We set out to find which biaxial strain in the (001) plane gives SiGe2SnO8 (C2/m) a band gap of 1.93 eV, within 0.05 eV, by calculating with LDA in the unnamed code. The calculations can only be run at a fixed set of settings, however: -3, -1.5, 0, +1.5 and +3 %.

The opening run is made at 0 % and returns 2.17 eV. That is too high, and a single run does not show which way to go, so a second is made at +3 %. It gives 1.69 eV. On a straight line through the last two points, the target falls at about +1.5 %. The closest setting we can use is +1.5 %, and it yields 1.92 eV. That is within the tolerance, so the search stops here.